Matching a target longitudinal speed of sound within crystals that contain aluminium

Using LDA in CP2K 2026.2, I calculate the longitudinal speed of sound of 10 crystals that contain aluminium one at a time until one reaches 7.274 km/s within 0.100 km/s. The table gives the volume per atom of each candidate, taken from earlier calculations.

| candidate | structure | volume per atom (Å³) |
|---|---|---|
| Al2Ga2SbP3 | Pm | 21.67 |
| ZnAlGaSe4 | I-4 | 22.92 |
| Al2InAs2P | I-4m2 | 23.10 |
| Al3CoCu | P3m1 | 13.39 |
| Al2SbAs | P3m1 | 25.27 |
| Al3BiO6 | R3 | 9.80 |
| Al2GaIn3P6 | P3m1 | 22.36 |
| Al2GaAg3Se6 | C2 | 23.60 |
| Al4AsP3 | P-43m | 20.56 |
| Al2GaBiAs2 | P3m1 | 24.96 |

Earlier results for crystals that contain aluminium show that those with a larger volume per atom mostly have a smaller value of longitudinal speed of sound. I use this to choose the next candidate.

1. For Al2SbAs, the first candidate, the longitudinal speed of sound comes out as 5.181 km/s.
2. That is too low, so I take a crystal with a smaller volume per atom next: Al3CoCu, whose volume per atom is 13.39 Å³. It gives 7.231 km/s.

This crystal meets the target, and I end the search.